**A target density of states near the Fermi level among crystals with the rock-salt structure that contain phosphorus**

Candidates: 8 crystals with the rock-salt structure that contain phosphorus. Target density of states near the Fermi level: 0.53 states/eV per atom, within 0.02 states/eV per atom. Method: LDA in CP2K, one candidate at a time. Each candidate has a volume per atom from earlier calculations. These are listed below.

```json
[
  {"candidate": "InP", "volume per atom (Å³)": 20.01},
  {"candidate": "GaP", "volume per atom (Å³)": 16.22},
  {"candidate": "LaP", "volume per atom (Å³)": 26.36},
  {"candidate": "SnP", "volume per atom (Å³)": 20.50},
  {"candidate": "YP", "volume per atom (Å³)": 21.36},
  {"candidate": "ZrP", "volume per atom (Å³)": 17.56},
  {"candidate": "BP", "volume per atom (Å³)": 9.71},
  {"candidate": "ScP", "volume per atom (Å³)": 17.63}
]
```

Earlier results for crystals with the rock-salt structure that contain phosphorus show a trend. Those with a larger volume per atom mostly have a lower density of states near the Fermi level. This guides the choice.

Candidate one is ZrP. Result: 0.43 states/eV per atom. The result is too low. Next is GaP, with a smaller volume per atom (16.22 Å³). It gives 0.52 states/eV per atom. This crystal meets the target of 0.53 states/eV per atom. The search stops.